The density of Sr2H2BrCl (P4mm) as a function of pressure

We search for the pressure that brings the density of Sr2H2BrCl (P4mm) to 4.4 g/cm³, with a tolerance of 0.1 g/cm³. Each run uses PBEsol in SIESTA 5.4.2. The choice of settings is limited to 0, 4, 8, 12 and 16 GPa.

At 16 GPa, the first calculation yields 5.1 g/cm³. The value so far is too high. Since pressure raises the density, the next run uses 8 GPa. It gives 4.7 g/cm³.

The last step went the right way but not far enough. The next run, at 4 GPa, gives 4.4 g/cm³. This meets the target of 4.4 g/cm³ within the tolerance, and the search stops.